Matching a target minimum optical phonon frequency within crystals that contain aluminium

We calculate the minimum optical phonon frequency of 9 crystals that contain aluminium one by one with PBEsol in the unnamed plane-wave code until one reaches 41.6 cm⁻¹ within 4.0 cm⁻¹. Earlier calculations give the bulk modulus for each candidate, as the table lists.

\begin{tabular}{lr}
\hline
candidate & bulk modulus (GPa) \\
\hline
HfAlWC (P-6m2) & 185 \\
ZnAlSbTe (R3m) & 51 \\
ScAlBi2O6 (P-6m2) & 156 \\
Al7As6P (R3m) & 74 \\
NbAl5Ir2 (I4/mmm) & 166 \\
LaAl2 (cubic Laves) & 72 \\
NbAlRhRu (P4mm) & 228 \\
TiAlCuW (F-43m) & 164 \\
ZnAlPSe (R3m) & 76 \\
\hline
\end{tabular}

Among crystals that contain aluminium, a higher bulk modulus mostly goes with a higher minimum optical phonon frequency, according to earlier results. The search uses this to pick candidates.

The search begins with HfAlWC. Its minimum optical phonon frequency is 58.2 cm⁻¹.

We are above the target and move to a lower bulk modulus: TiAlCuW, at 164 GPa, yields 160.2 cm⁻¹.

For TiAlCuW, the value moves the wrong way despite its bulk modulus. So bulk modulus is not the only factor, and the search continues. We are above the target and move to a lower bulk modulus: ZnAlSbTe, at 51 GPa, yields 43.8 cm⁻¹.

This crystal is the one the search looks for, so it ends here.